At which biaxial strain in the (110) plane does the mean nearest-neighbour distance of AlSb (zinc blende) reach 2.6808 Å, within 0.0020 Å? Calculations with PBEsol in VASP answer this. The settings open to calculation are -1.5, -0.75, 0, +0.75 and +1.5 %, and no others.

Starting at 0 % gives 2.6710 Å. The current value is too low. It is known that stretching a crystal usually moves its atoms apart. The next setting is therefore +0.75 %, giving 2.6758 Å. By a straight line through the last two runs, the target lies near +1.53 %. At +1.5 %, the nearest available setting, the result is 2.6809 Å. This is within the tolerance. The search is complete after three runs.